Task: find the share of Si replaced by Sn at which the mean nearest-neighbour distance of Si3Ge3N8 (C2) reaches 1.90 Å, within 0.01 Å. Each run calculates the mean nearest-neighbour distance with PBEsol in GPAW. The available settings are 0, 33.3, 66.7 and 100 %. Runs at other settings are not possible.

Run 1 at 0 %: 1.77 Å. The first run was made at an end of the range, and its value falls short of the target. This leaves settings on one side only, and 66.7 %, run next, gives 1.85 Å.

The last step moved toward the target without reaching it. At 100 %, further on, the result is 1.90 Å. The tolerance is met, which completes the search after three runs.